To find which of 12 cadmium-doped crystals that contain oxygen reaches a change in volume per atom of 1.237 % within 0.100 %, the candidates are calculated one after another with UPET at the PET-OMat-S level. The table below lists the distance to the site's neighbours of each candidate, taken from earlier calculations.

```
candidate,crystal structure,defect,mean distance to neighbours (Å)
ZnWO4,P2/c,"Cd-doped, cell of 24 atoms",2.2665
FeRuBi2O6,R3,"Cd-doped, cell of 40 atoms",2.3079
Mg4ZnO5,Immm,"Cd-doped, cell of 50 atoms",2.2663
BPO4,I-4,"Cd-doped, cell of 30 atoms",2.1135
LiZn3SbO6,R-3c,"Cd-doped, cell of 44 atoms",2.3481
ZnSiO3,R32,"Cd-doped, cell of 40 atoms",2.1342
Ba2In2O5,Ima2,"Cd-doped, cell of 36 atoms",2.3415
Sc2O3,C2/m,"Cd-doped, cell of 45 atoms",2.3063
SrTiO3,I4/mcm,"Cd-doped, cell of 40 atoms",2.1739
Sc2AlInO6,R3,"Cd-doped, cell of 40 atoms",2.2896
TiZnO3,R-3,"Cd-doped, cell of 40 atoms",2.2885
MgAl2O4,Cmcm,"Cd-doped, cell of 70 atoms",2.2240
```

Earlier results for cadmium-doped crystals that contain oxygen show that those with a larger distance to the site's neighbours mostly have a smaller change in volume per atom, and this trend guided the choice of candidates. The search starts with Cd-doped ZnWO4, for which the calculation gives 3.708 %. As the result exceeds the target, the search turns to a crystal with a larger distance to the site's neighbours, namely Cd-doped FeRuBi2O6 (2.3079 Å), and obtains 1.183 %. This value matches the target of 1.237 % within the tolerance, so this crystal is the one sought.